The question is which of 11 crystals that contain tungsten has a transverse speed of sound of 1.56 km/s, within 0.10 km/s. The transverse speed of sound is calculated for one candidate at a time with PBE in CP2K 2026.2.

Earlier calculations provide the volume per atom for every candidate. These values are given in the following table.

| candidate | structure | volume per atom (Å³) |
|---|---|---|
| Cs2WCl6 | Fm-3m | 33.235 |
| WMo3 | P4/mmm | 15.821 |
| WPbO4 | I4_1/amd | 17.885 |
| Rb2WCl6 | Fm-3m | 29.565 |
| WS2 | Fd-3m | 17.745 |
| WSnO4 | P4/mmm | 10.930 |
| CrReW2O12 | I4/mmm | 13.250 |
| Ta3W | P4/mmm | 17.511 |
| WP | I4_1md | 14.616 |
| ReW | Cmmm | 15.463 |
| WN2 | P-6m2 | 9.594 |

For crystals that contain tungsten, the transverse speed of sound is mostly lower where the volume per atom is larger, according to earlier results. This relation informs the selection.

Beginning with CrReW2O12, the calculation yields a transverse speed of sound of 4.42 km/s. The result lies above the target. Moving to a larger volume per atom, the next candidate is Cs2WCl6 (33.235 Å³), which gives 1.08 km/s. From the last two results, a straight line gives a volume per atom of about 30.363 Å³ as the estimate for the target. The candidate closest to it among those remaining is Rb2WCl6 (29.565 Å³), for which the calculation gives 1.25 km/s. This is below the target, so a crystal with a smaller volume per atom is taken next. The choice is WPbO4, whose volume per atom is 17.885 Å³, and it gives 1.55 km/s. This satisfies the tolerance, so the crystal is the one sought. The search required four runs in total.